Target: a volume per atom of 9.724 Å³ for Li2TiWO6 (R3), within 0.050 Å³. The pressure is varied in PBEsol runs with Quantum ESPRESSO. The only available settings are 0, 3, 6 and 9 GPa.

A first run at 0 GPa yields 10.427 Å³.
Because pressure lowers the volume per atom, a value that is too high points to 6 GPa as the next setting. It gives 9.832 Å³.
Still short of the target, the search goes further to 9 GPa: 9.601 Å³.
No setting meets the target 9.724 Å³. The neighbouring settings 6 GPa and 9 GPa bracket it without either result falling within tolerance, and 6 GPa comes closest with 9.832 Å³. Linear interpolation between them puts the target near 7.4 GPa.